**Biaxial strain in the (0001) plane needed for a given density in YTaCu8Ag2 (R3m)**

At what biaxial strain in the (0001) plane does the density of YTaCu8Ag2 (R3m) come to 9.52 g/cm³, within a tolerance of 0.02 g/cm³? Calculations with SevenNet-l3i5 in SevenNet are used to find out. Calculations for this entry are available only at -2, -1, 0, +1 and +2 %.

At 0 %, the starting point, the calculation yields 9.60 g/cm³. So far the result is too high. It is known that stretching a crystal usually lowers its density, so +2 % is the natural next step, and it gives 9.41 g/cm³.

Taking a straight line through the previous two runs, the target falls at about +0.8 %, and the closest setting that can be used, +1 %, produces 9.51 g/cm³. This meets the target of 9.52 g/cm³ within the tolerance, and the search is complete.